Finding the share of K replaced by Rb at which KBr (rock salt) attains a target longitudinal speed of sound

This section determines the share of K replaced by Rb at which KBr (rock salt) has a longitudinal speed of sound of 2.709 km/s, to within 0.020 km/s, using PBEsol calculations in Quantum ESPRESSO 7.5. I could run the calculations only at the following settings: 0, 25, 50, 75 and 100 %.

The starting point was 25 %, where the value came out as 2.943 km/s. The result lay above the target, and with only one run the direction was unclear. A run at 0 % gave 3.090 km/s. A linear estimate from the last two results puts the target near 65 %. I used the closest available setting, 75 %, which gave 2.704 km/s. This meets the target: at 75 %, the value is 2.704 km/s. The search took three runs.